### Selection of sheets that contain sulfur by minimum direct gap

Which of 11 sheets that contain sulfur has a minimum direct gap of 1.92 eV, within 0.05 eV? The minimum direct gap is calculated for one candidate at a time with r2SCAN+D3(BJ) in VASP. The table lists the mean nearest-neighbour distance of each candidate as obtained in earlier calculations.

```
candidate,form,mean nearest-neighbour distance (Å)
InS,2 layers,2.52
Ga3In3Se4S2,single layer,2.47
Zr2Se3S,2 layers,2.62
BiSb3Te3S3,2 layers,2.80
Ga2In2Se3S,single layer,2.51
BiSbS3,single layer,2.53
MoS2,single layer,2.40
Mo2Se3S,single layer,2.46
Hf4Se3S5,2 layers,2.56
Zr2PtSnS8,single layer,2.47
NbS2Br2,single layer,2.39
```

For sheets that contain sulfur, earlier results indicate that the minimum direct gap mostly falls as the mean nearest-neighbour distance rises: a larger mean nearest-neighbour distance usually means a smaller minimum direct gap. This informs the selection.

The first candidate, Ga3In3Se4S2, gives a minimum direct gap of 2.22 eV. The value is too high. BiSbS3 is calculated next, because its mean nearest-neighbour distance of 2.53 Å is larger. The result is 1.63 eV. A straight line through the last two results puts the target at a mean nearest-neighbour distance of about 2.50 Å. Of those left, Ga2In2Se3S comes nearest (2.51 Å) and gives 2.27 eV. To lower the result, InS, with a larger mean nearest-neighbour distance of 2.52 Å, is calculated next: 1.89 eV. This crystal meets the criterion, and the search concludes after four runs.